The target is a volume per atom of 22.80 Å³, within 0.60 Å³. There are 11 crystals that contain cadmium to choose from. Candidates are calculated one by one, using PET-MAD-S 1.6 in UPET. The table lists the mean atomic mass of each candidate. These values are already known.

| candidate | structure | mean atomic mass (u) |
|---|---|---|
| Zn2CdSeS2 | Imm2 | 64 |
| CdAg2SnSe2S2 | Aem2 | 84 |
| MgCdSi2As4 | I-4 | 62 |
| CdAg2SiSe4 | I-4 | 84 |
| Mg3CdF8 | Pm-3m | 28 |
| CdSb2 | P2_1/m | 119 |
| Mg2CdPbF8 | I4/mmm | 43 |
| MgCd2S3 | Pmn2_1 | 58 |
| Cd3SeS2 | P3m1 | 80 |
| CaCdF4 | R-3m | 38 |
| Cd2Cu2AsP | P-6m2 | 76 |

Earlier results for crystals that contain cadmium show a trend. Those with a higher mean atomic mass mostly have a larger volume per atom. This guides the choice.

1. Start with CdAg2SnSe2S2. The calculation gives 26.56 Å³.
2. The result is above the target. A crystal with a lower mean atomic mass is needed. Zn2CdSeS2 has a mean atomic mass of 64 u, and it gives 22.40 Å³.

This is the crystal we were looking for.